Among 12 films with (010) faces that contain sulfur, we look for a minimum direct gap of 0.977 eV, within 0.100 eV. One candidate at a time, PBEsol calculations in Quantum ESPRESSO 7.5 give the minimum direct gap.

The following table gives the mean nearest-neighbour distance of the candidates, taken from earlier calculations.

```
candidate      crystal structure    film  mean nearest-neighbour distance (Å)
HfSnS4(010)                   Pc  12.6 Å                               2.4914
AgPS3(010)                  C2/m  10.1 Å                               2.1203
CsSO2F(010)                 Pnma   9.5 Å                               1.8561
CuAgS(010)                  Pnma   5.9 Å                               2.2356
SrSO3(010)                P2_1/m   7.9 Å                               1.7332
ZnSiS3(010)                   Cc  22.2 Å                               2.1275
ZrTiS4(010)               P2_1/m   3.7 Å                               2.3123
ZrS2(010)                 P2_1/c   9.5 Å                               2.4512
Zn2Cd3S5(010)                 Cm   4.0 Å                               2.3251
CaCdS2O8(010)               Amm2   3.5 Å                               1.6295
BaCSNCl(010)              P2_1/m  11.4 Å                               1.9614
Pb5SeS4(010)                Immm  11.9 Å                               2.7605
```

Earlier results for films with (010) faces that contain sulfur show that those with a larger mean nearest-neighbour distance mostly have a smaller minimum direct gap. We use this to guide the choice. For ZrTiS4(010), the first candidate, we get 1.456 eV. Too high, so we pick ZrS2(010), with a larger mean nearest-neighbour distance of 2.4512 Å, and get 1.037 eV. That makes this crystal the one we want, and we stop here.